## Setting the strain along [010] under uniaxial stress for a given transverse strain of NiCu (C2/m)

Sought is the strain along [010] under uniaxial stress at which NiCu (C2/m) has a transverse strain of 0.407 % (within 0.080 %). Calculations with LDA in VASP 6.6.1 are used for this. Runs may be carried out at -2.4, -1.2, +1.2 and +2.4 %, and at no other settings.

At +1.2 %, a value of -0.400 % is found in the first run. Because a crystal that is stretched in one direction usually shrinks across it, a value that is too low indicates on which side the next setting should lie. The setting -2.4 % was taken and yielded 0.777 %. The linear estimate from the last two runs is about -1.3 %. At -1.2 %, the closest setting available, 0.392 % is obtained. Since the tolerance is satisfied, the search stops at this point, after three runs.